Finding a target electron affinity among films that contain silver

Which of 9 films that contain silver has an electron affinity of 3.789 eV, within 0.060 eV? We calculate the electron affinity for one candidate at a time with PBEsol in the unnamed code. For each candidate, earlier calculations supply the band gap, shown in the table that follows.

\begin{tabular}{lrrr}
\hline
candidate & crystal structure & film & band gap (eV) \\
\hline
CdAg2SiS4(100) & I-42m & 8.3 Å & 0.456 \\
Ag2SiSe3(100) & Cmc2\_1 & 18.0 Å & 0.920 \\
BaAgP(11-20) & P6\_3/mmc & 8.9 Å & 0.625 \\
In2Ag3BiO6(010) & C2/m & 5.1 Å & 1.145 \\
Na3LiAgBr2Cl3(100) & Imm2 & 7.9 Å & 2.405 \\
LiAgCl2(10-10) & R-3m & 7.5 Å & 2.255 \\
AgSbS(100) & Pnma & 12.3 Å & 0.211 \\
BaAgSeF(100) & P4/nmm & 4.3 Å & 1.190 \\
Ag3PSe4(100) & Pmn2\_1 & 15.7 Å & 0.769 \\
\hline
\end{tabular}

Among films that contain silver, a larger band gap mostly goes with a smaller electron affinity, according to earlier results. The search uses this to choose among the candidates.

A calculation on BaAgSeF(100) opens the search and returns 2.975 eV. Since the value is too low, the next choice is CdAg2SiS4(100), with a smaller band gap of 0.456 eV. The calculation returns 5.377 eV. A linear estimate from the last two results points to a band gap near 0.941 eV. The closest remaining candidate is Ag2SiSe3(100), at 0.920 eV, and it yields 4.368 eV. A straight line through the last two results puts the target at a band gap of about 1.186 eV. Of the remaining candidates, In2Ag3BiO6(010) comes nearest (1.145 eV) and gives 3.759 eV. With this result, the crystal matches the target, and the search finishes.